The task is to find, among 9 crystals that contain boron, one with a Grüneisen parameter of 1.044, within 0.040. Candidates are calculated one by one with PET-OMAD-S in UPET.

Earlier calculations give the bulk modulus for each candidate. The values are listed below.

| candidate | structure | bulk modulus (GPa) |
|---|---|---|
| Ga3BAs4 | P-43m | 74.7 |
| TiTa2B6 | R-3m | 252.4 |
| GaB2P3 | P3m1 | 123.1 |
| AlBO3 | R-3c | 204.0 |
| InBPN | R3m | 130.8 |
| Ta3B2 | P4/mbm | 247.4 |
| TiMo2B6 | R-3m | 248.6 |
| NiW2B2 | Immm | 314.9 |
| AlBSbP | P3m1 | 87.2 |

Earlier work on crystals that contain boron links bulk modulus to Grüneisen parameter. A higher bulk modulus mostly comes with a larger Grüneisen parameter. The choice of candidates follows this.

For the first candidate, TiMo2B6, the Grüneisen parameter is 1.493. The result is above the target, so we pick a crystal with a lower bulk modulus. This is InBPN, with 130.8 GPa. It yields 0.776. The result is below the target, so we pick a crystal with a higher bulk modulus. This is AlBO3, with 204.0 GPa. It yields 1.227. The search ends without a match. The results so far and the search rule place the wanted bulk modulus between 130.8 GPa and 204.0 GPa. None of the untried candidates falls in that range. The closest result was 1.227, for AlBO3.